### Films with (11-20) faces screened by surface energy

The task is to find, among 10 films with (11-20) faces, one with a surface energy of 0.76 J/m², within 0.05 J/m². Candidates are calculated one after another with PBE in GPAW 26.7.0.

Earlier calculations provide the mean nearest-neighbour distance of all candidates, listed here.

| candidate | crystal structure | film | mean nearest-neighbour distance (Å) |
|---|---|---|---|
| LaAuO2(11-20) | R-3m | 5.8 Å | 2.1004 |
| ZnHgS2(11-20) | R3m | 4.0 Å | 2.3363 |
| Li4Mg2GaAu(11-20) | R3m | 9.2 Å | 2.7426 |
| SnPbSe2(11-20) | R-3m | 6.5 Å | 2.9383 |
| CoNiSi4(11-20) | R-3m | 3.8 Å | 2.3037 |
| Al4P2S3(11-20) | P-6m2 | 7.5 Å | 2.2908 |
| ZnGeN2(11-20) | P3m1 | 6.4 Å | 1.8659 |
| FeSe(11-20) | NiAs type | 3.8 Å | 2.5181 |
| Sn2SeS(11-20) | R-3m | 6.3 Å | 2.8090 |
| AlWN2(11-20) | P3m1 | 4.5 Å | 1.8795 |

For films with (11-20) faces, earlier results suggest that the surface energy is mostly lower where the mean nearest-neighbour distance is larger. We use this as a guide.

1. Starting with SnPbSe2(11-20), we obtain 0.46 J/m².
2. Because the last result is too low, the next choice is Li4Mg2GaAu(11-20), a crystal with a smaller mean nearest-neighbour distance (2.7426 Å). It gives 0.74 J/m².

With this result inside the tolerance, the search stops here, after two runs.